Screening crystals of three elements for a target volume per atom

The aim is to find, among 14 crystals of three elements, a crystal whose volume per atom is within 0.600 Å³ of 15.790 Å³. Each candidate is calculated in turn with PET-OMat-S in UPET. Each candidate's mean atomic mass, already known, is listed in the table.

| candidate | structure | mean atomic mass (u) |
|---|---|---|
| SnSiO4 | I4_1/a | 35.1 |
| CdSnSe2 | R-3m | 97.3 |
| Na3CrCl6 | P-31c | 33.4 |
| AlCuMo2 | P4/mmm | 70.6 |
| ZrHf3O8 | Cmmm | 62.9 |
| Fe5Pd4Pt | P4/mmm | 90.0 |
| CaV2C2 | P4mm | 33.2 |
| CdHg3S4 | P3m1 | 105.3 |
| ErNi4Re | F-43m | 98.0 |
| TaNbGa6 | Cmmm | 86.5 |
| KLaTe2 | R-3m | 108.3 |
| Li8Te3S | Pm-3m | 39.2 |
| MnCdTe2 | P4/mmm | 105.6 |
| Mg3Sc2N4 | C2/c | 24.3 |

Previous results for crystals of three elements link a higher mean atomic mass mostly to a larger volume per atom, and the choice is based on this. First, CdSnSe2 is calculated, giving 25.878 Å³. A lower mean atomic mass should lower the result, so AlCuMo2 (70.6 u) is calculated next, giving 14.597 Å³. A higher mean atomic mass should raise the result, so TaNbGa6 (86.5 u) is calculated next, giving 16.061 Å³. This result is within tolerance of the target, so this is the crystal sought.